We want the pressure at which BN (R3m) has a band gap of 5.395 eV, give or take 0.010 eV, and find it with HSE06 in VASP 6.6.1. The crystal structures were relaxed beforehand with r2SCAN+rVV10. Only the settings 0, 1.5, 3 and 4.5 GPa are available for runs.

Starting at 3 GPa, the result is 5.233 eV. The value is too low, but one run alone does not tell us which way to move. A second run at 1.5 GPa gives 5.303 eV. Drawing a straight line through the last two results puts the target at roughly -0.5 GPa. We therefore run at 0 GPa, the closest setting available, and get 5.390 eV. This meets the target of 5.395 eV within the tolerance, so no further runs are needed.